## Choosing from crystals of three elements by minimum direct gap

I looked for a crystal among 12 crystals of three elements with a minimum direct gap of 3.29 eV within 0.10 eV, calculating one candidate at a time with r2SCAN in the unnamed plane-wave code. For each candidate, the formation energy is known from previous calculations:

```
candidate  structure  formation energy (eV/atom)
In2Ge2O7       Fd-3m                     -1.8437
WSnO5         Pmc2_1                     -1.8062
ThSiO4      I4_1/amd                     -3.6298
HgCdSe2           Cm                     -0.5027
LiBiO3           R-3                     -1.2947
Hf3SnO8         Immm                     -3.2727
NaBiO2          C2/c                     -1.4770
TiSiO4        P6_3mc                     -3.0932
LuTa3O9         Pnma                     -3.2701
CaZnO2          P3m1                     -2.2370
SrZn2O3         Cmmm                     -1.8769
MgCdTe2        I-42d                     -0.8120
```

Earlier results for crystals of three elements show that those with a higher formation energy mostly have a smaller minimum direct gap. I used this to choose the candidates.

First candidate: LiBiO3, giving 1.95 eV. Too low. I moved to a lower formation energy with CaZnO2 (-2.2370 eV/atom), which gives 1.82 eV. Against the rule of thumb, CaZnO2 moved the value away from the target. The formation energy evidently does not decide alone. I continued from there. Since the value is too low, the next choice is LuTa3O9, whose formation energy is lower at -3.2701 eV/atom. The result is 3.23 eV. That meets the target of 3.29 eV, and the search stops after three runs.